We want the volume per atom of GeSn (zinc blende) to equal 28.61 Å³, within 0.06 Å³. The setting we vary is the biaxial strain in the (001) plane. Each run is a GFN1-xTB calculation in tblite. Only the following settings can be chosen for a run: -3, -1.5, 0, +1.5 and +3 %.

At 0 %, the first calculation yields 28.28 Å³. The current value is too low. Here the physics helps, since stretching a crystal usually gives it more volume. The next setting is therefore +3 %. It gives 28.83 Å³. Draw a straight line through the last two runs. It reaches the target at about +1.8 %. The nearest available setting is +1.5 %, which gives 28.57 Å³. This value lies within the tolerance. The search ends after three runs.